## Searching among crystals of space group P6_3/mmc for a chosen maximum atomic spin moment

Task: among 10 crystals of space group P6_3/mmc, locate one whose maximum atomic spin moment lies within 0.2 μB of 2.3 μB. Each candidate gets its own PBE+U calculation in VASP. For each candidate, the volume per atom is already known from earlier calculations. The table collects these values.

| candidate | volume per atom (Å³) |
|---|---|
| Ba3Cr2WO9 | 13.76 |
| CsK2V2F9 | 17.84 |
| VZn4InO7 | 12.53 |
| Eu2ReMo3 | 20.27 |
| Cs3MgCo2F9 | 16.22 |
| Cs2RbNi2F9 | 18.26 |
| Gd2RhSi3 | 19.64 |
| Rb3MnNi2F9 | 15.38 |
| Gd10Cd3Rh | 29.47 |
| Cs2RbMn2F9 | 19.15 |

Earlier results for crystals of space group P6_3/mmc show that those with a larger volume per atom mostly have a larger maximum atomic spin moment. This guides the choice of candidates.

We start with CsK2V2F9 and get 1.9 μB. That is too low, so we move to a crystal with a larger volume per atom: Cs2RbMn2F9, at 19.15 Å³. It gives 4.0 μB. We fit a straight line to the last two results and find a volume per atom of about 18.09 Å³. Among the rest, Cs2RbNi2F9 (18.26 Å³) is nearest. It gives 2.3 μB. That settles it. This crystal is the one sought, found after three runs.